### Biaxial strain in the (0001) plane as a control on the density of SrZn2Sb2 (P-3m1)

For SrZn2Sb2 (P-3m1), the question is which biaxial strain in the (0001) plane yields a density of 5.21 g/cm³ within 0.01 g/cm³. Calculations with PBE, carried out in VASP, provide the answer. Calculations are available only at the following settings: 0, +1.5, +3 and +4.5 %.

The first run, at 0 %, gives 5.49 g/cm³. The current value is too high, and the physics offers a clear guide here: stretching a crystal usually lowers its density. Following this, the search turns to +1.5 %, where the value is 5.39 g/cm³. Fitting a straight line to the last two results gives an estimate of about +4.2 %. The nearest available choice is +4.5 %, where the calculation returns 5.21 g/cm³. The value falls within the tolerance, and the search stops here, having used three runs.